Here is how I found the pressure at which BaAlGeH (P3m1) has a minimum direct gap of 1.24 eV, to within 0.01 eV. All runs were done with PBEsol in VASP 6.6.1. Runs are possible only at 0, 2, 4 and 8 GPa, so that is the set of settings to choose from.

The first setting was 0 GPa, with a result of 1.18 eV. Since the starting run sat at the extreme end of the range and its result was already too low, the search could only move the other way. I tried 4 GPa next and got 1.24 eV. Since this lies within the tolerance, the search was complete after two runs.